### Finding the biaxial strain in the (0001) plane that gives Y3Sc2AlN6 (P3m1) a chosen volume per atom

MACE-MPA-0 calculations in MACE are used to find the biaxial strain in the (0001) plane at which the volume per atom of Y3Sc2AlN6 (P3m1) equals 12.26 Å³ to within 0.03 Å³. Runs are available at -3, -2, -1 and 0 % and at no other settings.

The first run, at 0 %, gives 12.64 Å³. The value obtained so far is too high. Since stretching a crystal usually gives it more volume, the next run uses -1 %, which gives 12.45 Å³. Drawing a straight line through the last two points puts the target near -2.0 %. We run the closest available setting, -2 %, and obtain 12.25 Å³. The result is close enough to the target of 12.26 Å³, and no further runs are needed.